The aim here is to find the share of Pd replaced by Ag at which MgPdSb (half-Heusler) attains a linear thermal expansion coefficient at 300 K of 14.5 ×10⁻⁶/K, to within 0.2 ×10⁻⁶/K. The linear thermal expansion coefficient at 300 K is computed with PBEsol in VASP. It should be kept in mind that the calculations were restricted to 0, 25, 50, 75 and 100 %.

Starting at 100 %, the result is 16.3 ×10⁻⁶/K.
With the extreme setting already giving too high a value, the search can only proceed in one direction. The next run therefore uses 75 %, and the value it gives is 15.1 ×10⁻⁶/K.
The change was in the right direction but too small, so we go on to 50 % and obtain 14.2 ×10⁻⁶/K.
No available setting meets the target of 14.5 ×10⁻⁶/K within the tolerance. The results for the neighbouring settings 50 % and 75 % bracket it, but both miss. Of the two, 50 % comes closest, giving 14.2 ×10⁻⁶/K, and linear interpolation places the target at roughly 58 %.

The table below lists every run described above, in the order in which it was carried out.

```
share replaced (%),linear thermal expansion at 300 K (×10⁻⁶/K)
100,16.3
75,15.1
50,14.2
```